### Search among crystals that contain strontium for a target minimum direct gap

This report covers a search among 8 crystals that contain strontium for a minimum direct gap of 4.1 eV within 0.1 eV. Each candidate is calculated separately with LDA in PySCF. The geometries were taken from a previous relaxation with PBE. Values of mean atomic mass, available for all candidates, are given in the following table.

| candidate | structure | mean atomic mass (u) |
|---|---|---|
| SrO | rock salt | 52 |
| SrTiO3 | cubic perovskite | 37 |
| SrTiAl2O6 | R32 | 29 |
| SrCaTi2O6 | P4/mmm | 32 |
| SrHfO3 | cubic perovskite | 63 |
| Sr2ZrSnO6 | P4/mmm | 48 |
| SrCaSn2O6 | P4/mmm | 46 |
| SrCaZr2O6 | P4/mmm | 41 |

Earlier results for crystals that contain strontium show that those with a higher mean atomic mass mostly have a larger minimum direct gap. This guides the choice of candidates.

1. First candidate: SrCaZr2O6. Calculated minimum direct gap: 3.5 eV.
2. The result is too low. Sr2ZrSnO6, with a higher mean atomic mass (48 u), follows and gives 2.5 eV.
3. Sr2ZrSnO6 deviates from the expected trend: its value moved away from the target. Mean atomic mass alone does not determine the outcome. Continuing. Since the result is below target, SrHfO3 is chosen for its higher mean atomic mass of 63 u. It gives 4.1 eV.

This is the crystal that was looked for, and the search ends.